### KYS2 (R-3m): reaching a target band gap by varying the biaxial strain in the (0001) plane

Target: a band gap of 2.323 eV for KYS2 (R-3m), within 0.020 eV. The biaxial strain in the (0001) plane is varied. Runs use LDA in ABINIT. Geometries were not relaxed here. They were taken from a relaxation with PBE. Runs are available only at -3, -1.5, 0, +1.5 and +3 %.

The search starts at 0 %. The result is 2.165 eV. The value is below the target. With one run the direction is not known, so the second run is at −1.5 %. Result: 2.061 eV.

That step went the wrong way. The next run is at +1.5 % instead. It gives 2.253 eV. The last two runs, joined by a straight line, point to about +2.6 %. The closest available setting is +3 %, which gives 2.326 eV. This meets the target of 2.323 eV. No further runs.